Target: a mean nearest-neighbour distance of 3.0601 Å (tolerance 0.0030 Å) for AuBi2 (fluorite), adjusted through the thickness of a film with (111) faces. Method: PBE, VASP. Within this data set, the setting takes the values 4.1, 8.2, 12.3 and 16.4 Å only.

The initial calculation at 8.2 Å yields 3.0366 Å. The result lies below the target. A second run at 4.1 Å, needed to establish the direction, gives 3.0059 Å.

The last step went in the wrong direction, so the next run was made on the other side, at 12.3 Å. It gives 3.0521 Å. Moving on in the same direction to 16.4 Å gives 3.0598 Å. With this result inside the tolerance, the search is complete. It required four runs.